## Finding a crystal with a chosen shear modulus among crystals that contain phosphorus

The search covers 14 crystals that contain phosphorus. Its aim is a shear modulus of 66.54 GPa, within 2.00 GPa. Each step is one calculation with PET-OMAD-S in UPET.

The following table shows the volume per atom for each candidate. The values come from earlier calculations.

\begin{tabular}{lrr}
\hline
candidate & structure & volume per atom (Å³) \\
\hline
Mg3PN & Pnma & 14.423 \\
Al3In3AsP5 & Cm & 23.158 \\
AlGa2AsP2 & Imm2 & 21.028 \\
In4SbP3 & R3m & 27.464 \\
Al2InSbP2 & Cm & 24.537 \\
InBSbP & R3m & 21.445 \\
Ga3As2P & P3m1 & 21.805 \\
Ru2P & antifluorite & 13.723 \\
In4As2PN & Cm & 23.919 \\
TaNb2P3 & P-3m1 & 15.904 \\
Ta2SbPS2 & Cm & 18.641 \\
LiYAuP2 & Pmmm & 16.637 \\
YRu2P2 & I4/mmm & 15.229 \\
Sc2PC2 & I4/mmm & 12.323 \\
\hline
\end{tabular}

Earlier results for crystals that contain phosphorus show a trend. Those with a larger volume per atom mostly have a lower shear modulus. This guides the choice of candidate.

Candidate one is Ga3As2P. The calculated value is 38.69 GPa. The result falls short. Next comes TaNb2P3, with a smaller volume per atom of 15.904 Å³. The calculation gives 50.37 GPa. A result that is too low calls for a smaller volume per atom. The candidate Sc2PC2 has 12.323 Å³. It yields 67.33 GPa. This crystal meets the target of 66.54 GPa. The search ends here.